Number of layers as a handle on the band gap of SnSe (Pnma)

At which number of layers does the band gap of SnSe (Pnma) come to 0.95 eV, within 0.01 eV? Calculations with r2SCAN in VASP answer this. The crystal structures were relaxed beforehand with rev-vdW-DF2, a different method from the one used for these values. You may choose from 1, 2, 3 and 4 layers, and no other settings are possible.

At 1 layer, the first run gives 1.16 eV. Since the starting setting was an extreme one and its result came out too high, the search can only move in one direction. Trying 2 layers gives 1.07 eV.

That moved in the right direction, though not far enough. Going further, to 4 layers, gives 0.95 eV. That is close enough to 0.95 eV to lie within the tolerance, so the search stops after three runs.